There are 8 crystals of three elements to choose from. We look for one with a band gap of 3.5 eV, within 0.1 eV. The band gap is calculated with WC in Elk, one candidate at a time. The atomic positions and cells had already been relaxed with HSE06.

We already have the mean atomic mass of each candidate. The table shows these values.

```
candidate         structure  mean atomic mass (u)
CeSnO4               P4/mmm                    54
CaHF           half-Heusler                    20
LaAlO3     cubic perovskite                    43
ScAgO2                 R-3m                    46
LiScO2                 R-3m                    21
Cd6SeS5               P-62m                    76
CaHF                  P-43m                    20
CuInS2                I-42d                    61
```

Among crystals of three elements, a higher mean atomic mass mostly goes with a smaller band gap. This is known from earlier results. It guides the choice of candidates. We start with ScAgO2. The result is 2.1 eV. The last result is too low. We therefore try CaHF (half-Heusler), whose mean atomic mass of 20 u is lower. This gives 4.5 eV. The last result is too high. We therefore try LiScO2, whose mean atomic mass of 21 u is higher. This gives 3.8 eV. The result is above the target. The next candidate should have a higher mean atomic mass. We take LaAlO3, whose mean atomic mass is 43 u. It gives 3.5 eV. The tolerance is met. We have found the crystal we were looking for.